## Screening films that contain lanthanum for a target ionisation energy

This section reports on a search among 9 films that contain lanthanum for one with an ionisation energy of 2.99 eV, with a tolerance of 0.10 eV. Each candidate is calculated in turn with r2SCAN in the unnamed plane-wave code. For each candidate, the band gap has been determined in earlier calculations. These values are as follows.

```
candidate	crystal structure	film	band gap (eV)
La2MgMnO6(11-20)	R-3	8.2 Å	1.8
LaBC(100)	I4mm	9.9 Å	0.7
LaTaO4(100)	I-4m2	8.0 Å	3.9
LaTaSi2O8(100)	I-4m2	6.9 Å	3.6
LaBiO4(001)	C2/c	8.3 Å	1.2
LaCoSi(100)	P4/nmm	4.0 Å	0.4
LaInCu2O4(010)	C2/m	5.5 Å	1.3
LaAgSO(100)	P4/nmm	4.1 Å	1.7
LaRhO3(001)	Pnma	10.9 Å	0.4
```

Within films that contain lanthanum, earlier results suggest that the ionisation energy is mostly higher where the band gap is larger. The candidates are chosen with this in mind.

The first candidate is LaInCu2O4(010), whose ionisation energy comes out as 3.96 eV. Since the value exceeds the target, the next candidate was chosen with a smaller band gap. This is LaCoSi(100), at 0.4 eV, and the result was 3.01 eV. This identifies the crystal sought, and no further candidates need to be examined.